### Locating a crystal with a chosen electron affinity among films with (110) faces

Our target is an electron affinity of 3.95 eV, within 0.10 eV, among 10 films with (110) faces. Candidates are calculated one at a time with r2SCAN in GPAW.

Earlier calculations give the band gap for every candidate, as summarised in the following table.

| candidate | crystal structure | film | band gap (eV) |
|---|---|---|---|
| Rb2ICl(110) | P4/mmm | 14.6 Å | 4.2 |
| ZnTe(110) | zinc blende | 4.3 Å | 2.7 |
| Cs2SiF6(110) | Fm-3m | 12.5 Å | 7.5 |
| TiO2(110) | I4_1/amd | 4.0 Å | 2.3 |
| Ba2YTaO6(110) | Fm-3m | 8.9 Å | 2.6 |
| CdSe(110) | zinc blende | 8.7 Å | 1.8 |
| SnSeS(110) | Imma | 5.3 Å | 1.3 |
| AlN(110) | rock salt | 21.5 Å | 1.7 |
| AlAs(110) | zinc blende | 6.0 Å | 0.6 |
| SrS(110) | rock salt | 4.2 Å | 3.2 |

Among films with (110) faces, a larger band gap has mostly gone together with a smaller electron affinity in earlier results. This trend guides which candidate we try next.

The first candidate is CdSe(110), with an electron affinity of 4.24 eV.

The result exceeds the target, which points to a larger band gap. We therefore take TiO2(110) (2.3 eV) and obtain 4.01 eV.

That result lies within the tolerance, which makes this crystal the one sought. The search took two runs in total.